The pressure at which the band gap of Ba2HfTiO6 (P4/mmm) comes to 3.70 eV, within 0.01 eV, is sought. Calculations were performed with HSEsol in VASP 6.6.1. All calculations were performed on structures previously relaxed with PBE. No settings other than 0, 3, 6, 9 and 12 GPa were considered in the calculations.

The search is started at 0 GPa, where 3.65 eV is obtained.

The extreme setting used first gave too low a value. Consequently, only the settings on one side were left to be tried, and the run with 6 GPa followed, yielding 3.75 eV.

The last two runs, joined by a straight line, place the target at about 3.0 GPa. At 3 GPa, the nearest setting available, 3.70 eV is obtained.

The target 3.70 eV is thereby reached within the tolerance, and no further runs were made.